# Screening of crystals of three elements with respect to c-axis lattice thermal conductivity at 300 K

For a set of 12 crystals of three elements, a candidate with a c-axis lattice thermal conductivity at 300 K of 22.3 W/(m K), within 2.0 W/(m K), was sought. The calculations were performed with UPET 0.3.1 and PET-MAD-S 1.6+D3(BJ), one candidate at a time. The table below summarizes the mean atomic mass of the candidates, which was known prior to the search.

| candidate | mean atomic mass (u) |
|---|---|
| B3AsN2 (I-4m2) | 23 |
| CaZn2P2 (P-3m1) | 47 |
| NiSi3P4 (I-42m) | 33 |
| Zn2Cd3Te5 (R3m) | 111 |
| Al3Sb2P (I-4m2) | 59 |
| Mg3Te2S (I-4m2) | 60 |
| AlInAs2 (P-4m2) | 73 |
| AlGa4Sb5 (R3m) | 91 |
| Be8Se5S3 (I-4m2) | 35 |
| Ga2HgS4 (I-4) | 67 |
| GaAlP2 (P3m1) | 40 |
| TiSiC2 (R3m) | 25 |

The choice of the next candidate was based on earlier results for crystals of three elements, according to which a higher mean atomic mass is mostly accompanied by a lower c-axis lattice thermal conductivity at 300 K.

A value of 24.8 W/(m K) was obtained for the first candidate, NiSi3P4. A crystal with a higher mean atomic mass was required, since the result was too high. For Be8Se5S3, with 35 u, the calculation yielded 59.9 W/(m K). Contrary to expectation, the value obtained for Be8Se5S3 lies further from the target, showing that the mean atomic mass alone does not govern the outcome. The search was continued. As the value was too high, Ga2HgS4 was taken next because of its higher mean atomic mass of 67 u. A value of 2.4 W/(m K) was obtained. Fitting a straight line to the last two results pointed to a mean atomic mass of about 56 u. Next was Al3Sb2P, with 59 u, the nearest available. Result: 24.3 W/(m K). This crystal is therefore the one that was sought, and the search was ended.